Calculations with TPSS in VASP serve to locate the biaxial strain in the (001) plane at which TaNbV2O10 (Amm2) reaches a minimum direct gap of 1.80 eV, within 0.01 eV. Before these calculations, all structures were relaxed with PBE. Only the settings 0, +1, +2 and +3 % were available for the runs.

Starting at 0 %, the calculation gives 1.72 eV. Starting at the edge of the range produced a result that was too low. The search therefore continues on the one remaining side with +2 %, for which the calculation gives 1.82 eV. With the target bracketed by the runs at 0 % and +2 %, a setting in between, +1 %, comes next and yields 1.80 eV. With this value inside the tolerance, the search stops after three runs.